## Search among crystals that contain sulfur for a crystal with a specified bulk modulus

Among 9 crystals that contain sulfur, the aim was to find one with a bulk modulus of 89.8 GPa within 0.9 GPa. The bulk modulus was calculated for one candidate at a time with PBE+D3(BJ) in SIESTA.

For each candidate, the formation energy was already available from earlier calculations and is listed here.

| candidate | structure | formation energy (eV/atom) |
|---|---|---|
| ZnHgS2 | P3m1 | -0.58 |
| MgHg3Te2S2 | P3m1 | -0.48 |
| Ge2SnSe3S3 | P31m | -0.33 |
| Zn3Hg3Te2Se3S | P31m | -0.33 |
| ZnIn4HgS8 | F-43m | -0.79 |
| Mg3Ag2S4 | P-43m | -0.92 |
| MgZn3Te2S2 | P3m1 | -0.67 |
| Cd4S3O | P-43m | -0.76 |
| Cd4SO3 | P-43m | -0.93 |

For crystals that contain sulfur, previous results indicated that a higher formation energy was mostly accompanied by a lower bulk modulus. This trend was used to choose the next candidate.

Starting with ZnHgS2, we obtained 64.2 GPa. The next candidate, Cd4SO3, was chosen for its lower formation energy of -0.93 eV/atom, because the previous value was too low. It gave 89.6 GPa. This value agreed with the target of 89.8 GPa within the tolerance, and the crystal was taken as the one sought.